**Dependence of the volume per atom of Hf3SnO8 (P-43m) on the pressure**

At which pressure does the volume per atom of Hf3SnO8 (P-43m) come to 10.568 Å³, within 0.020 Å³? I answered this with calculations using LDA in VASP. Only 0, 2.5, 5 and 10 GPa can be used as settings.

Starting at 5 GPa, I obtain 10.432 Å³.

I found the value to be too low. As pressure lowers the volume per atom, the next setting to try was 0 GPa, and it gave 10.629 Å³.

A straight line through the last two runs reaches the target at about 1.5 GPa. The nearest available setting is 2.5 GPa, which gives 10.528 Å³.

Since the target of 10.568 Å³ lies between the results of the adjacent settings 0 GPa and 2.5 GPa, and neither is within the tolerance, the search stops here without a match. I take 2.5 GPa as the closest setting (10.528 Å³). A linear estimate puts the target at about 1.5 GPa.

I summarize every run from this section in the following table, in the order in which it was made.

```
pressure (GPa)  volume per atom (Å³)
5                             10.432
0                             10.629
2.5                           10.528
```